**Determination of the share of P replaced by Sb at which BP (zinc blende) attains a given volume per atom**

Calculations with LDA in CP2K 2026.2 are used to determine the share of P replaced by Sb at which the volume per atom of BP (zinc blende) equals 15.8 Å³, within 0.3 Å³. Calculations can be carried out at the following settings only: 0, 25, 50, 75 and 100 %.

A starting value of 11.3 Å³ is obtained at 0 %. At the first setting, which lies at one end of those available, the value is too low. It follows that the next candidate is 25 %. This run gives 12.7 Å³. Drawing a straight line through the two most recent results places the target at about 80 %. The calculation is carried out at 75 %, the setting closest to this, giving 15.7 Å³. The result agrees with the target within the tolerance, so the search is stopped after three runs.

All runs described above are listed below in the order in which they were carried out.

| share replaced (%) | volume per atom (Å³) |
|---|---|
| 0 | 11.3 |
| 25 | 12.7 |
| 75 | 15.7 |